## The in-plane stress of Si5Ge2Sn (P3m1) as a function of biaxial strain in the (0001) plane

For Si5Ge2Sn (P3m1), the biaxial strain in the (0001) plane is sought at which the in-plane stress equals 1.133 GPa within a tolerance of 0.300 GPa. The in-plane stress is calculated with rev-vdW-DF2 using CP2K. Calculations are available only at -1.6, -0.8, +0.8 and +1.6 %.

Initially, a run is made at -1.6 %. It returns -2.719 GPa.
The value obtained so far is too low. Since more stretching needs more tensile stress, the next setting is -0.8 %, which gives -1.345 GPa.
The last two results, joined by a straight line, point to about +0.64 %. The nearest available setting is used, at +0.8 %, and gives 1.151 GPa.
The result meets the target of 1.133 GPa within the tolerance, so the search stops after three runs.